The density of AgF (zinc blende) is to reach 8.08 g/cm³, within 0.10 g/cm³, by a suitable choice of pressure. Calculations with PBEsol in the unnamed plane-wave code find it. We may compute the crystal at 0, 1.8, 4.2, 9, 18 and 45 GPa and at no other setting.

At 0 GPa, the first run gives 5.59 g/cm³. With the value too low and given that pressure raises the density, the search moves to 9 GPa. Result: 6.39 g/cm³.

The last two runs, joined by a straight line, meet the target at about 28.0 GPa. At 18 GPa, the nearest setting, the result is 6.94 g/cm³. A straight line through the last two runs reaches the target at about 36.7 GPa. The nearest available setting is 45 GPa, which gives 8.06 g/cm³. This is within the tolerance, and the search stops here, after four runs.